The minimum direct gap of crystals of space group R-3m that contain oxygen and the search for a given value

Using r2SCAN in VASP, I calculated the minimum direct gap for one candidate at a time, to find which of 14 crystals of space group R-3m that contain oxygen reaches 1.61 eV within 0.20 eV.

As a starting point, here are the formation energies of the candidates from earlier calculations.

| candidate | formation energy (eV/atom) |
|---|---|
| Zn2Al3InO8 | −2.61 |
| Ca2HgB2O6 | −2.44 |
| Rb2CdSe2O6 | −1.44 |
| Ba2HgB2O6 | −2.49 |
| Sr3Ta2O8 | −3.24 |
| LuCuO2 | −2.60 |
| MgCdO2 | −2.09 |
| SrCaO2 | −3.10 |
| NaBiO2 | −1.41 |
| CdHgO2 | −0.84 |
| K2SrC2O6 | −2.18 |
| Al2CO | −1.49 |
| LaGe2BiO6 | −1.67 |
| LaSiO | −2.34 |

For crystals of space group R-3m that contain oxygen, earlier results indicate that the minimum direct gap is mostly smaller where the formation energy is higher. The choice of candidates followed this.

For LaSiO, the first candidate, the result was 0.88 eV. To bring the value up, the next crystal needed a lower formation energy. I took Zn2Al3InO8, with −2.61 eV/atom, and the result was 3.62 eV. Joining the last two results by a straight line suggests a formation energy of about −2.41 eV/atom. I took Ca2HgB2O6 (−2.44 eV/atom), the nearest of those left, and obtained 1.68 eV. This is the crystal sought. The search took three runs in total.